### Which of the crystals that contain zinc has the formation energy we want

Among 11 crystals that contain zinc, is there one whose formation energy comes to -0.75 eV/atom, within 0.08 eV/atom? The formation energy of each candidate is worked out in turn, using SevenNet-0 in SevenNet 0.13.0.

Here are the candidates alongside their mean nearest-neighbour distance, as found in earlier calculations.

```
candidate   structure  mean nearest-neighbour distance (Å)
ZnPdO2           Pmna                               2.0413
Zn4P2S         P4/mmm                               2.4851
MgZn4Hg3S8         Pm                               2.4156
Zn4CdS5           R3m                               2.3699
ScZnTlC2        P-4m2                               2.2968
CaMgZn2O4       P-42m                               2.0464
ZrZn3        P6_3/mmc                               2.7506
Zn2HgTe2Se       P3m1                               2.6528
Mg2ZnO3          Immm                               2.1228
MgZn2CdO4       I-42m                               2.0273
Zn7HgTe2S6       P3m1                               2.4099
```

The choice is guided by what earlier results show for crystals that contain zinc: those with a larger mean nearest-neighbour distance mostly also have a higher formation energy.

Beginning with MgZn4Hg3S8, we obtain a formation energy of -0.60 eV/atom. The last result is too high. Going to a smaller mean nearest-neighbour distance means Zn4CdS5, with 2.3699 Å, and its result is -0.76 eV/atom. That settles it: this is the crystal that meets the target of -0.75 eV/atom.